### Tuning the minimum direct gap of GeSn3O8 (C2/m) through the strain along [100] under uniaxial stress

The question is at which strain along [100] under uniaxial stress the minimum direct gap of GeSn3O8 (C2/m) reaches 0.83 eV, within 0.01 eV. It is answered by PBE calculations in VASP. The runs are restricted to -4.5, -3, -1.5 and 0 %.

The first run is made at -1.5 %, and 0.67 eV is obtained. This is too low, and with one run it is not yet known which way to go. A second run is made at 0 %, giving 0.61 eV. Linear estimation from the last two runs points to about -5.5 %, so -4.5 % is used as the nearest setting. This yields 0.83 eV. With this, the target of 0.83 eV is met within the tolerance, and the search is ended.